Search for the thickness of a film with (100) faces that brings the ionisation energy of SrCu2SiS4 (I-42m) to 4.786 eV, within 0.009 eV, using PBEsol calculations in the unnamed plane-wave code. Only 6.1, 9.2, 12.3 and 15.3 Å can be run, and nothing else is available.

First run at 9.2 Å: 4.899 eV. The value is too high, but a single run gives no direction. Tried 12.3 Å next and got 4.815 eV. Not there yet, though the trend is right. The run at 15.3 Å gives 4.787 eV. Inside the tolerance, so search finished. Total: three runs.